We look for the pressure that brings the mean nearest-neighbour distance of Al4AuPd (R-3m) to 2.5437 Å. A deviation of 0.0030 Å is allowed. The method is MACE-MPA-0, in MACE 0.3.16. We can run the calculation at 0, 2.5, 5, 7.5 and 10 GPa only.

The first run is at 0 GPa. It gives 2.5597 Å. The result is too high. Recall that pressure usually brings the atoms closer together. We therefore try 2.5 GPa and get 2.5425 Å. The value lies within the tolerance, so we stop. Between the runs, the value would be exactly 2.5437 Å at about 2.33 GPa.